### Search among crystals of space group Immm that contain oxygen for a target transverse speed of sound

The aim is to find, among 12 crystals of space group Immm that contain oxygen, one with a transverse speed of sound of 4.496 km/s, within 0.100 km/s. Candidates are calculated one at a time with rigid-ion Morse in LAMMPS 22 Jul 2025. Each candidate's mean atomic mass is known beforehand and shown in the table below.

```
candidate  mean atomic mass (u)
TiSi2GeO8                  25.4
Ti2SiGeO8                  27.0
SrCa2O3                    36.0
Mg2NiO3                    25.9
Mg4ZnO5                    24.3
Zr2GeSnO8                  41.8
SiSn3O8                    42.7
SiGe2SnO8                  35.0
TiSiSn2O8                  36.8
BaSr4O5                    56.8
Ti2GeSnO8                  34.6
SrZn2O3                    44.4
```

Among crystals of space group Immm that contain oxygen, a higher mean atomic mass has mostly gone with a lower transverse speed of sound in earlier results. The search uses this as a guide. For the first candidate, SiGe2SnO8, the result is 4.862 km/s. Too high. Next comes TiSiSn2O8, whose mean atomic mass is higher at 36.8 u, and it gives 4.586 km/s. Here the result falls within the tolerance, identifying this crystal as the one looked for.